This section locates, by PBE calculations in CP2K, the biaxial strain in the (001) plane for which the density of TiNb2Re (P2/m) equals 10.30 g/cm³ within 0.02 g/cm³. Calculations are available only at -2.4, -1.2, 0, +1.2 and +2.4 %.

We begin at 0 %, which gives 10.44 g/cm³.

The value so far is too high. Since stretching a crystal usually lowers its density, the next run used +1.2 %, which gave 10.31 g/cm³. This value falls within the tolerance, and no further runs are needed.